Here is our question. At which biaxial strain in the (010) plane does the strain normal to the plane of WMo3S8 (Pmm2) reach -0.66 %, within 0.07 %? We answer it with PBE+D3(BJ) calculations in VASP 6.6.1. Only the following settings can be chosen for a run: -2, -1, +1 and +2 %.

First we try -1 %. We obtain 0.35 %.

The current value is too high. Here the physics helps, since a crystal that is stretched in a plane usually gets thinner across it. The next setting is therefore +2 %. It gives -0.66 %. The result is close enough to the target of -0.66 %. We can stop the search now.